The question is at which pressure the volume per atom of GaSbTe2Se (R3m) reaches 26.412 Å³, within 0.090 Å³. Calculations with vdW-DF-C09 in SIESTA 5.4.2 answer it. Calculations are available only at 0, 1, 2 and 4 GPa, so the answer must be chosen from these settings.

At 4 GPa, the starting point, the result is 25.656 Å³. Because pressure lowers the volume per atom, a value that is too low calls for a move to 2 GPa. That setting gives 26.454 Å³. With this result inside the tolerance, the search stops.